We look for a crystal with a band gap of 0.579 eV, allowing 0.100 eV, among 8 crystals that contain magnesium. One candidate at a time is calculated with LDA in SIESTA. For each candidate, the mean nearest-neighbour distance is already known from previous calculations:

| candidate | mean nearest-neighbour distance (Å) |
|---|---|
| Mg3Te2Se (Imm2) | 2.644 |
| Mg8Se5S3 (I4/mmm) | 2.653 |
| Mg2CdPbF8 (I4/mmm) | 2.221 |
| MgPbS2 (Pmmn) | 2.649 |
| MgAl2O4 (spinel) | 1.911 |
| Na2MgZnAs2 (P-4m2) | 2.716 |
| MgSe (rock salt) | 2.714 |
| Mg3Zn2Hg3Se8 (Cmm2) | 2.503 |

To choose among the candidates, we use what earlier results for crystals that contain magnesium show: a larger mean nearest-neighbour distance mostly comes with a smaller band gap. The first candidate is Mg2CdPbF8, with a band gap of 3.766 eV. Because this is too high, we try Na2MgZnAs2, which has a larger mean nearest-neighbour distance (2.716 Å), and obtain 0.619 eV. This is close enough to 0.579 eV, so this crystal is the answer to the search.